The question is which pressure gives Hg2TeSe (R-3m) a volume per atom of 26.688 Å³, allowing a deviation of 0.060 Å³. I answer it with UPET 0.3.1, at the PET-OMat-S level. I can only run calculations at the following settings: 0, 0.5, 1 and 1.5 GPa.

I start at 0 GPa and obtain 26.815 Å³.
With the value too high at this point, I use the fact that pressure lowers the volume per atom. Accordingly I run 0.5 GPa next, which gives 26.532 Å³.
Since the settings 0 GPa and 0.5 GPa are adjacent and bracket 26.688 Å³ without either coming within the tolerance, no setting satisfies the target. I take 0 GPa, with 26.815 Å³, as the closest result. Linear interpolation between the two suggests about 0.22 GPa.